### Finding a target maximum zone-centre phonon frequency without LO shift among crystals of three elements

Question for this entry: which of the 13 crystals of three elements reaches a maximum zone-centre phonon frequency without LO shift of 615.8 cm⁻¹ (within 30.0 cm⁻¹)? Each candidate gets its own PBEsol calculation in VASP 6.6.1. For each candidate I already have the mean atomic mass:

```
candidate  structure  mean atomic mass (u)
In3Ni2Cu        Cmmm                    88
CrBe2Co      Heusler                    32
NbSi3C4         P3m1                    28
NaClO3        P2_1/m                    21
Ga2NiPt       P4/mmm                    98
Be4TeO7        F-43m                    23
ZrTi2O6        P-3m1                    31
BeCd2S3         P3m1                    55
Cs2HgSe      Heusler                   136
NbCu3S4        P-43m                    51
AlCoAg2       P4/mmm                    75
Ta2CoMo      Heusler                   129
AlInS3           R3c                    48
```

I go by a trend among crystals of three elements: a higher mean atomic mass usually comes with a lower maximum zone-centre phonon frequency without LO shift. First run: Ta2CoMo, with a maximum zone-centre phonon frequency without LO shift of 240.3 cm⁻¹. To bring the value up I chose AlCoAg2, whose mean atomic mass of 75 u is lower. Its result is 274.2 cm⁻¹. That is too low, so next is a crystal with a lower mean atomic mass: NbSi3C4, at 28 u. It gives 834.4 cm⁻¹. The linear estimate from the last two results is a mean atomic mass of about 46 u. The closest remaining candidate is AlInS3, at 48 u, which gives 366.1 cm⁻¹. By a straight line through the last two points, the target lies at a mean atomic mass of about 37 u. Of the candidates left, CrBe2Co is closest with 32 u. It gives 562.1 cm⁻¹. The last two results point, along a straight line, to a mean atomic mass near 28 u. I ran ZrTi2O6, whose mean atomic mass is 31 u, and got 624.7 cm⁻¹. Good enough: this crystal meets the target, and it took six runs.